We look for the biaxial strain in the (0001) plane at which AlIn6Sb3As4 (R3m) has a density of 5.249 g/cm³, within 0.010 g/cm³. The runs use PBE in VASP 6.6.1. We can only run the calculations at -2, -1, 0, +1 and +2 %.

First run: 0 %, giving 5.176 g/cm³. Because stretching a crystal usually lowers its density, a result that is too low calls for a move toward -2 %. That run gives 5.327 g/cm³. A linear estimate from the last two runs points to about -1.0 %. We run the nearest setting, -1 %, and get 5.250 g/cm³. That matches 5.249 g/cm³ within the tolerance, and the search is done.

Here are all the runs, in the order they were carried out.

| strain (%) | density (g/cm³) |
|---|---|
| 0 | 5.176 |
| -2 | 5.327 |
| -1 | 5.250 |